Among 9 films that contain molybdenum, we look for one whose surface energy comes to 2.31 J/m², allowing 0.08 J/m². The surface energy is obtained with PBE in Quantum ESPRESSO, candidate by candidate.

Values of the mean nearest-neighbour distance, known from earlier calculations, are available for all candidates and are gathered below.

\begin{tabular}{lrrr}
\hline
candidate & crystal structure & film & mean nearest-neighbour distance (Å) \\
\hline
NbMo(100) & Cmmm & 9.7 Å & 2.7042 \\
HfMoSi(001) & Pnma & 12.3 Å & 2.5834 \\
MnMo(100) & Cmmm & 7.8 Å & 2.5380 \\
TaMo4(010) & Fmmm & 9.1 Å & 2.7011 \\
NbW2Mo(010) & Imm2 & 9.1 Å & 2.7103 \\
Sr2RuMoO6(100) & I4/m & 8.4 Å & 2.0243 \\
CsFeMoP2(100) & I-4m2 & 7.9 Å & 2.5733 \\
W5Mo(010) & Cmmm & 4.5 Å & 2.6019 \\
Ti3MoN2(010) & Imm2 & 8.4 Å & 2.0237 \\
\hline
\end{tabular}

Earlier results for films that contain molybdenum show that those with a larger mean nearest-neighbour distance mostly have a higher surface energy. This trend guides the choice of candidates.

The search starts with TaMo4(010). Its surface energy is 2.72 J/m².

With the last value too high, MnMo(100) is taken next, as its mean nearest-neighbour distance (2.5380 Å) is smaller. The calculation yields 2.44 J/m².

The result lies above the target. The next candidate therefore has a smaller mean nearest-neighbour distance, namely Sr2RuMoO6(100) at 2.0243 Å, and gives 1.16 J/m².

In this case the search yields no crystal that meets the requirement. According to the calculations and the rule that directed the choice of candidates, the mean nearest-neighbour distance sought lies between 2.0243 Å and 2.5380 Å. None of the untried crystals has a value there. The closest of the results, 2.44 J/m², was obtained for MnMo(100) in the course of three runs.